# Finding the pressure that gives Zr3Ni3Sb4 (I-43d) a wanted density

The question here is which pressure gives Zr3Ni3Sb4 (I-43d) a density of 8.584 g/cm³, within 0.020 g/cm³. We calculate the density with r2SCAN, using the unnamed plane-wave code. Only the settings 0, 2.5, 5 and 7.5 GPa are open to us for calculations.

We begin with a run at 2.5 GPa, which gives 8.432 g/cm³. The current value is too low, and pressure raises the density. The next setting is therefore 5 GPa. It returns 8.579 g/cm³. The result falls within the tolerance, so no further run is needed.